Finding a wanted maximum zone-centre phonon frequency without LO shift among crystals that contain copper

We search 12 crystals that contain copper for a maximum zone-centre phonon frequency without LO shift of 393 cm⁻¹ within 20 cm⁻¹, computing one candidate at a time with PBE in the unnamed plane-wave code.

The table below lists the volume per atom of each candidate, taken from earlier calculations.

| candidate | volume per atom (Å³) |
|---|---|
| Cu2Pt (I4/mmm) | 13.21 |
| TaAlCu2 (P4mm) | 14.24 |
| TiZnCu2S4 (I-4) | 19.27 |
| CuAuSn4Bi4 (C2) | 27.94 |
| LaTi2CuO6 (P4/mmm) | 11.80 |
| Al6CuPt2 (I4/mmm) | 17.08 |
| GaCuSiO4 (Cc) | 11.82 |
| Zr2CuPt (P4/mmm) | 18.19 |
| ZnGaCu2 (P4/mmm) | 13.40 |
| Na3CuCl4 (P-43m) | 27.33 |
| Al5Cu3Ru2 (P4/mmm) | 13.48 |
| In2CuO4 (spinel) | 13.20 |

Earlier results for crystals that contain copper show that a larger volume per atom mostly goes with a lower maximum zone-centre phonon frequency without LO shift. We use this to choose the next candidate. First you compute CuAuSn4Bi4 and get 134 cm⁻¹. The result lies below the target. You move to a smaller volume per atom and pick TiZnCu2S4 (19.27 Å³), which yields 389 cm⁻¹. The value is close enough to 393 cm⁻¹, so this crystal is the answer.